The aim is to find the strain along [0001] under uniaxial stress that brings the mean nearest-neighbour distance of AlBN2 (R3m) to 1.6437 Å, with a tolerance of 0.0005 Å. Runs were done with PET-OMAD-S in UPET 0.3.1. Calculations can be carried out at -1, -0.5, 0, +0.5 and +1 % only.

Starting at −0.5 %, the result is 1.6395 Å. The value so far is too low. Since stretching a crystal usually moves its atoms apart, the next run uses 0 %, which gives 1.6421 Å.

A linear estimate from the last two runs puts the target at about +0.31 %. The closest setting available, +0.5 %, was used and gives 1.6446 Å. The closest result is 1.6446 Å, obtained with +0.5 %, and it is still outside the tolerance. The target of 1.6437 Å lies between the results for 0 % and +0.5 %, which are neighbouring settings, so no further setting can be tried. Linear interpolation gives about +0.32 % as the point where the target would be reached.